Our task is to find, among 10 crystals that contain titanium, a crystal whose Young's modulus is 142.32 GPa, within 10.00 GPa. We use PET-MAD-S 1.6 in UPET 0.3.1 and calculate one candidate after another. Each candidate's mean nearest-neighbour distance is known from earlier calculations, as shown in this table:

\begin{tabular}{lr}
\hline
candidate & mean nearest-neighbour distance (Å) \\
\hline
TiWCN (R3m) & 2.127 \\
Ba2Ti2N3F3 (Cm) & 2.111 \\
SrTiO3 (cubic perovskite) & 2.115 \\
Ti4AlInC2 (P-6m2) & 2.321 \\
ZrHf2TiN4 (I-4m2) & 2.226 \\
RbKTiCl6 (F-43m) & 2.606 \\
TiAlCuW (F-43m) & 2.670 \\
TiRuWC (P-6m2) & 2.257 \\
Ti4Si3Ge (P2/m) & 2.604 \\
ZrHfTi2Ge4 (Pmm2) & 2.650 \\
\hline
\end{tabular}

We can use a trend seen in earlier results for crystals that contain titanium. Those with a larger mean nearest-neighbour distance mostly have a lower Young's modulus, which tells us where to look.

We begin with ZrHfTi2Ge4, and the result is 93.49 GPa.

Too low. So we look for a smaller mean nearest-neighbour distance and choose Ti4Si3Ge, at 2.604 Å. Its result is 108.41 GPa.

The value is below the target. We move to a smaller mean nearest-neighbour distance and pick Ti4AlInC2, with 2.321 Å, which gives 247.55 GPa.

Here the search comes to an end without a hit. To see why, look at the range: based on what we have computed and the rule behind the search, the mean nearest-neighbour distance should sit between 2.321 Å and 2.604 Å. Every candidate still left lies outside it. Of the crystals we did compute, Ti4Si3Ge came closest, with 108.41 GPa.